Search over biaxial strain in the (0001) plane for a target basal-plane product of resistivity and mean free path in Ca2N (R-3m)

Calculations with revPBE in SIESTA were used to establish at which biaxial strain in the (0001) plane the basal-plane product of resistivity and mean free path of Ca2N (R-3m) comes to 22.260 ×10⁻¹⁶ Ω m², with a tolerance of 0.020 ×10⁻¹⁶ Ω m². Calculations are available only at -1.5, -0.75, 0, +0.75 and +1.5 %.

The first run, at 0 %, gave 22.487 ×10⁻¹⁶ Ω m².

As the result lies above the target and the trend is not yet known, a second point was calculated at -1.5 %, with the result 22.215 ×10⁻¹⁶ Ω m².

With the target between the values at -1.5 % and 0 %, an intermediate setting of -0.75 % was chosen. This yielded 22.264 ×10⁻¹⁶ Ω m².

This lies within the tolerance, and the search was completed.

An exact value of 22.260 ×10⁻¹⁶ Ω m² would be expected at approximately -0.811 %, by interpolation between the runs.